Among 14 crystals that contain tin, the aim was a volume per atom of 12.64 Å³ to within 0.20 Å³. Each candidate was calculated in turn with rigid-ion Morse in LAMMPS. Each candidate's mean atomic mass, known beforehand, is listed here.

```
candidate      structure  mean atomic mass (u)
SnSiO4            I4_1/a                  35.1
GeSnO4              Pmma                  42.6
Sc2SnO5             Cmcm                  36.1
Sr2ZrSnO6         P4/mmm                  48.1
SrAl2SnO6            R32                  35.6
TiSn3O8             C222                  44.3
Si2GeSnO8           Cmmm                  31.3
ZrSn3O8               P2                  47.9
Ba4ZrTiSn2O12     I4/mmm                  55.9
Ba2CaSn3O9          Cmmm                  54.3
Zr2SiSnO8           Pmmm                  38.1
Sr3Sn2O7          I4/mmm                  51.0
TiGeSn2O8            P-1                  40.5
TiSiSn2O8           P3m1                  36.8
```

We relied on a trend seen earlier for crystals that contain tin, where those with a higher mean atomic mass mostly also had a larger volume per atom. For the first candidate, SnSiO4, the volume per atom came out as 10.15 Å³. To bring the value up, we picked TiGeSn2O8, with a higher mean atomic mass of 40.5 u, and obtained 10.90 Å³. A straight line through the last two results put the target at a mean atomic mass of about 53.0 u. Of those left, Ba2CaSn3O9 came nearest, at 54.3 u, and gave 13.67 Å³. From a straight line through the two latest results, the target lay near a mean atomic mass of 49.2 u. We took Sr2ZrSnO6, at 48.1 u, and obtained 13.96 Å³. Sr2ZrSnO6 did not follow the rule of thumb, and its result moved away from the target. The mean atomic mass was clearly not all that mattered, and we kept going. To bring the value down, we picked TiSn3O8, with a lower mean atomic mass of 44.3 u, and obtained 12.76 Å³. It met the target of 12.64 Å³, so no further crystals were examined.